## GaHgSbTe (R3m): setting the lattice parameter c by means of the share of Te replaced by Se

To determine the share of Te replaced by Se at which GaHgSbTe (R3m) attains a lattice parameter c of 22.12 Å, within 0.01 Å, a series of r2SCAN calculations was carried out in the unnamed plane-wave code. Only the settings 0, 6.25, 12.5 and 25 % can be examined, as the runs are restricted to these values.

A first run at 0 % produces 22.31 Å. With the first run placed at one end of the range of settings and its result too high, the remaining candidates all lay on one side, and the following run, at 6.25 %, gave 22.28 Å. Continuing in the same direction, the calculation at 25 % gives 22.12 Å. That result falls within the tolerance, which brought the search to an end.